The target is an energy above the bulk of 0.41 J/m², with a tolerance of 0.01 J/m². There are 12 sheets that contain oxygen to choose from. We calculate them one at a time, with vdW-DF-C09 in SIESTA 5.4.2. For each candidate, the layer spacing has been calculated before. These values are collected below.

```
candidate,form,layer spacing (Å)
PtO2,3 layers,3.9179
MgPb3O4,2 layers,4.5741
PbO,4 layers,4.8529
SnO,4 layers,4.7598
CrClO,2 layers,7.5941
ZnMoO4,2 layers,6.0469
MoO3,2 layers,6.9208
YIO,2 layers,9.0126
Na2SnH6O6,2 layers,4.3593
MoSnO5,2 layers,6.8389
MgSn3O4,2 layers,4.5653
VBrClO,3 layers,6.0088
```

Here is a useful pattern from earlier results. Among sheets that contain oxygen, the energy above the bulk is mostly lower when the layer spacing is larger. This guides the search.

The search starts at PbO. There the energy above the bulk is 0.45 J/m².

The value lies above the target. The next candidate should have a larger layer spacing. VBrClO has 6.0088 Å, and it gives 0.41 J/m².

Here we have found the crystal we were looking for. No more candidates need checking.